For SiC (zinc blende), which pressure gives a volume per atom of 10.00 Å³ within 0.04 Å³? Calculations with PET-MAD-S 1.6+D3(BJ) in UPET answer this. We can run at 0, 5, 10 and 20 GPa and at no other setting.

At 0 GPa, the first calculation gives 10.24 Å³.

It is known that pressure lowers the volume per atom. The value is too high, so 5 GPa is the next setting. It gives 10.00 Å³. This falls within the tolerance, and the search is done.